We want to find, among 9 crystals of space group Immm, a crystal whose band gap is 3.4 eV, allowing 0.1 eV. The band gap is calculated for one candidate after another with LAK in VASP 6.6.1. Earlier calculations give the mean nearest-neighbour distance of each candidate, as listed below.

\begin{tabular}{lr}
\hline
candidate & mean nearest-neighbour distance (Å) \\
\hline
YSc4N5 & 2.27 \\
Mg3Te2Se & 2.85 \\
HfSiGe2O8 & 1.85 \\
Si2GeSnO8 & 1.83 \\
ScAl2N3 & 2.05 \\
WMo3 & 2.77 \\
VMo3 & 2.73 \\
CoNi2Si6 & 2.31 \\
Li2PdO2 & 1.97 \\
\hline
\end{tabular}

Earlier results for crystals of space group Immm show that those with a larger mean nearest-neighbour distance mostly have a smaller band gap, and this guides the choice. First we calculate CoNi2Si6 and obtain 0.0 eV. The result falls short of the target. Next comes Si2GeSnO8, with a smaller mean nearest-neighbour distance of 1.83 Å, and it gives 3.4 eV. This crystal satisfies the requirement, and we can stop after two runs.